At which pressure does the minimum direct gap of ScInO3 (R32) come to 3.19 eV, within 0.01 eV? This is determined with PBEsol in VASP. Runs exist for 0, 2, 4, 6 and 8 GPa and for no other setting.

At 0 GPa, the first run yields 3.08 eV. The first run, at the limit of the available settings, gave too low a value. Only the settings on one side are left, and 4 GPa is tried next: 3.17 eV. The result moved toward the target without reaching it, so we continue to 8 GPa, which gives 3.25 eV. With the target between the values at 4 GPa and 8 GPa, the next run is at the intermediate setting 6 GPa. It gives 3.22 eV. The target of 3.19 eV falls between the results for 4 GPa and 6 GPa, two adjacent settings, and no available setting reaches it within tolerance. The closest run is 4 GPa, giving 3.17 eV. Straight-line interpolation puts the target at roughly 4.8 GPa.